The goal here is to find, among 14 films that contain zinc, a crystal with a band gap of 3.2 eV, within 0.1 eV. Each candidate is calculated separately with HSE06 in the unnamed plane-wave code. The table below collects the mean nearest-neighbour distance of the candidates, taken from earlier calculations.

| candidate | crystal structure | film | mean nearest-neighbour distance (Å) |
|---|---|---|---|
| Sr2ZnBiP(010) | P2_1/m | 6.7 Å | 2.6719 |
| TaZn2N3(100) | Cmc2_1 | 4.9 Å | 1.9167 |
| MgZn2P2(11-20) | P-3m1 | 7.8 Å | 2.4368 |
| Zn2Cd2SeS3(11-20) | R3m | 8.0 Å | 2.3839 |
| MgZn2Hg2Te5(100) | I-4m2 | 6.7 Å | 2.6978 |
| ZnP2(100) | Pna2_1 | 18.4 Å | 2.2350 |
| MgZnTe2(110) | I-42d | 20.0 Å | 2.6763 |
| Sr2ZnCu2S2O2(100) | I4/mmm | 7.9 Å | 2.2382 |
| ZnAlNO(100) | Pca2_1 | 13.7 Å | 1.8360 |
| HgZnTe2(110) | I-42d | 8.9 Å | 2.6621 |
| LaZnPO(101) | P4/nmm | 10.9 Å | 2.3535 |
| ZnGeO3(100) | Pnma | 7.6 Å | 1.8557 |
| Sr2ZnAsP(110) | Cmc2_1 | 8.2 Å | 2.5939 |
| Zn4BeTe2Se3(100) | Imm2 | 8.1 Å | 2.4112 |

Among films that contain zinc, earlier results suggest that the band gap is mostly smaller when the mean nearest-neighbour distance is larger. The search makes use of this trend.

We begin with Sr2ZnAsP(110). Its band gap comes out as 1.6 eV. The value falls short of the target, so we go to a smaller mean nearest-neighbour distance. For ZnGeO3(100) (mean nearest-neighbour distance 1.8557 Å), the result is 3.2 eV. The search ends here, as this crystal matches what we were looking for.